### The mean nearest-neighbour distance across crystals that contain vanadium and a match to the target

Here is how I searched 10 crystals that contain vanadium for a mean nearest-neighbour distance of 2.4397 Å, to within 0.0300 Å. Each candidate was calculated separately with MACE-MPA-0 in MACE.

The table below gives the mean atomic mass of each candidate, known before the search.

```
candidate,structure,mean atomic mass (u)
VMoB4,Pmmm,32
VH2,fluorite,18
TaVO4,P-42_1m,49
V3Ga2Fe3C2,P-4m2,48
V4Zn5,I4/mmm,59
VCoGe,P6_3/mmc,61
VGa2,P6_422,63
Ti4V4CN7,Amm2,32
Hf2TiVO8,P-42m,49
VP,P6_3/mmc,41
```

I chose with one rule in mind: for crystals that contain vanadium, earlier results show the mean atomic mass and the mean nearest-neighbour distance mostly rise together, so a higher mean atomic mass points to a larger mean nearest-neighbour distance. I began with VP and found a mean nearest-neighbour distance of 2.3462 Å. As the last result was too low, the search moved to a higher mean atomic mass and took V3Ga2Fe3C2 (48 u), giving 2.0741 Å. V3Ga2Fe3C2 went the wrong way, contrary to what I expected from its mean atomic mass. So mean atomic mass is only part of the picture, and I continued. As the last result was too low, the search moved to a higher mean atomic mass and took VCoGe (61 u), giving 2.4288 Å. That makes this the crystal I was after, matching 2.4397 Å closely enough.